The search covers 13 crystals of three elements. The goal is an effective hole mass of 0.76 mₑ, within 0.03 mₑ. One by one, candidates get a PBE calculation in VASP 6.6.1. The band gap of every candidate is already known from earlier calculations. Here they are.

| candidate | structure | band gap (eV) |
|---|---|---|
| KAu3O2 | P-3m1 | 1.74 |
| SrCaGe | Pnma | 0.45 |
| Al3BAs4 | Cm | 0.31 |
| MgZn4O5 | Cm | 1.06 |
| Al2AsP | C2 | 1.43 |
| ScAlO3 | R-3c | 3.94 |
| HgPb3S4 | R-3m | 0.66 |
| Zn6SeS5 | P3m1 | 1.47 |
| Al2Ga5N7 | R-3m | 0.97 |
| NbAu3Se4 | P-43m | 0.41 |
| Cd2PbF6 | I4/mmm | 2.59 |
| Ga4As3P | Cm | 0.46 |
| Sc4InN5 | R-3m | 0.48 |

The choice follows a trend seen in earlier results for crystals of three elements. In these crystals, the effective hole mass mostly rises with the band gap. A larger band gap usually means a larger effective hole mass. Cd2PbF6 comes first. It gives 3.78 mₑ. The result is above the target. We turn to a crystal with a smaller band gap: Al3BAs4, at 0.31 eV. Its result is 0.20 mₑ. Fitting a straight line to the last two results gives a band gap of about 0.67 eV. So HgPb3S4 is next, at 0.66 eV. Its result is 0.61 mₑ. A linear estimate points to a band gap near 0.79 eV. The nearest remaining candidate is Al2Ga5N7, with 0.97 eV. Its result is 0.74 mₑ. So the search has found its crystal. It took four runs.